The goal is to find, among 10 crystals of four elements, one with a density of 5.8 g/cm³ ± 0.1 g/cm³. Each candidate is calculated with PBE in CP2K 2026.2. The mean atomic mass is available for each candidate beforehand:

```
candidate           mean atomic mass (u)
Hf2TaC2N (P-3m1)                      96
Ti2VCN2 (I4/mmm)                      31
Ba2TiNbO6 (P4/mmm)                    51
NbV3Si3Ge (Pm)                        50
Si3Ge2PbC2 (P3m1)                     58
Mn2ZnCdO4 (P4/mmm)                    44
K3Cr2AgO8 (P-3m1)                     33
Ga5InAs5N (P3m1)                      71
Na2TaNbO6 (C2)                        42
Zn2Hg3Se2S3 (Cm)                      99
```

In earlier results for crystals of four elements, the density is mostly higher where the mean atomic mass is higher. The search relies on this within these crystals.

First, Na2TaNbO6 is calculated, giving a density of 5.0 g/cm³. The value falls short. NbV3Si3Ge, with a higher mean atomic mass of 50 u, is tried next and gives 5.8 g/cm³. This crystal matches the target of 5.8 g/cm³, and the search ends after two runs.